The aim of this search is to identify, among 15 crystals of four elements, one whose effective electron mass equals 0.536 mₑ to within 0.020 mₑ. Each candidate was calculated individually with FLEUR at the LDA level. All calculations used structures that had been relaxed beforehand with PBE.

The band gap of each candidate, as known from earlier calculations, is listed in the table below.

| candidate | band gap (eV) |
|---|---|
| ScAlInN3 (Imm2) | 1.76 |
| TlBiTeSe (C2/m) | 0.30 |
| BaCaSeO (P4/mmm) | 1.48 |
| CaTi2SnO6 (P4/mmm) | 1.59 |
| BaCaZr2O6 (Fm-3m) | 3.12 |
| SnPb2Te2Se (P-3m1) | 0.33 |
| K6IBrO2 (P4/mmm) | 0.77 |
| Mg2PbSe2S (P-3m1) | 0.98 |
| LaLuAl2O6 (I-42m) | 3.79 |
| ScAl2BiO6 (R3) | 2.91 |
| BaZrAl2O6 (P4/mmm) | 1.65 |
| MgZnPbS3 (Imm2) | 0.56 |
| AlGaAg2Te4 (I-4) | 0.37 |
| Li3LaAsP (P3m1) | 0.50 |
| CsPbBrCl2 (P4/mmm) | 1.71 |

The choice of the next candidate draws on earlier results for crystals of four elements, in which a larger band gap was mostly accompanied by a larger effective electron mass.

Starting with LaLuAl2O6, the calculated effective electron mass is 0.726 mₑ. Being above the target, this result points to a smaller band gap. ScAl2BiO6, with 2.91 eV, was therefore calculated next and gives 0.624 mₑ. A straight line through the last two results puts the target at a band gap of about 2.15 eV. Of the remaining candidates, ScAlInN3 comes closest (1.76 eV), and it gives 0.522 mₑ. This crystal meets the requirement, and no further candidates were examined.